Here the question was which of 11 crystals that contain lanthanum reaches an effective electron mass of 0.83 mₑ, to within 0.04 mₑ. The candidates were done one after another with PBEsol in SIESTA. For the crystal structures, a relaxation with another method, PBE, was done first.

The table below lists the band gap for each candidate, as known from earlier calculations.

| candidate | structure | band gap (eV) |
|---|---|---|
| LaAl2BiO6 | I-42m | 2.4 |
| LaYSc2O6 | Pm | 3.2 |
| SrLiLaHf3O9 | P3m1 | 3.4 |
| La5YO9 | R3 | 3.9 |
| NaLaHf2O6 | Amm2 | 3.6 |
| La3ScAl2O9 | P4/mmm | 2.9 |
| LaNbO4 | I4_1/a | 4.0 |
| La2ScInO6 | P4/mmm | 2.5 |
| LaYAl2O6 | I-42m | 3.6 |
| LaScAl2O6 | P-3m1 | 3.4 |
| LaYAl2O6 | P-3m1 | 3.3 |

Earlier results for crystals that contain lanthanum show that those with a larger band gap mostly have a larger effective electron mass. That gives a sensible way to choose which candidate to try.

I started with LaNbO4, which gives 3.23 mₑ. That is too high, so the next candidate should have a smaller band gap: La2ScInO6, with a band gap of 2.5 eV. It gives 0.80 mₑ. This crystal is the answer, since its result is within the tolerance of the target.